At which biaxial strain in the (001) plane does the density of TaTe4 (P4/mcc) come to 8.254 g/cm³, within 0.040 g/cm³? This question is answered here with PBEsol calculations in VASP. Only the settings -3.6, -2.4, -1.2 and 0 % were available for the runs.

The search begins at 0 %, where the result is 7.986 g/cm³. It is known that stretching a crystal usually lowers its density. As the current value was too low, this pointed towards -1.2 %, and that run returned 8.160 g/cm³. Drawing a straight line through the last two results, the target would be reached at about -1.8 %. The closest setting available is -2.4 %, and it gives 8.338 g/cm³. Neither -2.4 % nor -1.2 % meets the tolerance, although the target of 8.254 g/cm³ lies between their results and the two settings are neighbours. The closest result is 8.338 g/cm³, from -2.4 %. Drawing a straight line between both results gives about -1.8 % for the target.